Finding the right biaxial strain in the (001) plane for a target volume per atom of BaSrSb4O12 (P2/m)

At what biaxial strain in the (001) plane is the volume per atom of BaSrSb4O12 (P2/m) equal to 15.33 Å³, within 0.02 Å³? We settle this with MACE-MPA-0 calculations in MACE. Keep in mind that the runs are limited to -2.25, -1.5, -0.75 and 0 %.

A first run at 0 % comes out at 15.73 Å³.
The current value is too high. From physics, stretching a crystal usually gives it more volume, so the search moves on to −0.75 %. The result is 15.60 Å³.
Going by a straight line through the two latest runs, the target sits at about −2.31 %. We run at −2.25 % and obtain 15.34 Å³.
That is within the tolerance, so the search ends here after three runs.